The aim was to find, among 9 crystals of space group Immm that contain aluminium, a crystal whose density of states near the Fermi level is 0.90 states/eV per atom to within 0.02 states/eV per atom. Each candidate was calculated separately using r2SCAN in the unnamed code.

Earlier calculations provide the mean nearest-neighbour distance for every candidate, as shown in the following table.

| candidate | mean nearest-neighbour distance (Å) |
|---|---|
| Nb3Al | 2.787 |
| Lu2AlSi2 | 2.632 |
| Zr2AlSi2 | 2.579 |
| Hf2AlSi2 | 2.554 |
| Sc2AlSi2 | 2.576 |
| Y2AlSi2 | 2.686 |
| AlRu3 | 2.515 |
| TaAl2N3O | 1.845 |
| AlMo3 | 2.653 |

As a guide, earlier results for crystals of space group Immm that contain aluminium suggest that a larger mean nearest-neighbour distance usually goes with a higher density of states near the Fermi level, and candidates are chosen on that basis.

The calculation for Lu2AlSi2, the first candidate, gives 0.43 states/eV per atom. Since the result is below the target, I chose a crystal with a larger mean nearest-neighbour distance, namely Nb3Al (2.787 Å), which gave 0.91 states/eV per atom. That matches the target of 0.90 states/eV per atom, so this crystal is the one looked for.